**Searching crystals that contain indium for the desired Young's modulus**

Among 10 crystals that contain indium, the one with a Young's modulus of 78.5 GPa, within 9.0 GPa, was sought by calculating one candidate after another with PET-OMat-S in UPET 0.3.1. Known from earlier work, the volume per atom of each candidate appears in the table below.

```
candidate     structure  volume per atom (Å³)
InAlN2           P4/mmm                11.020
In8Ge2Sb4SeS       Amm2                33.348
InTlCu2S4           I-4                22.331
CaAlIn            P-4m2                24.632
GaInN2           Pmn2_1                13.789
Ga5InSb3P3           Cm                26.137
In7As5P2            R3m                28.721
Mn2In2N3Cl3       P-6m2                16.840
Sc2AlInN4          R-3m                11.133
Al2Ga3InN6           R3                11.986
```

Since earlier results for crystals that contain indium mostly pair a larger volume per atom with a lower Young's modulus, candidates were chosen with this in mind.

Sc2AlInN4 is taken first, and its Young's modulus comes to 275.0 GPa. Since the result lies above the target, the next candidate has a larger volume per atom. It is Ga5InSb3P3, at 26.137 Å³, and it gives 81.0 GPa. This crystal meets the target within the tolerance and ends the search.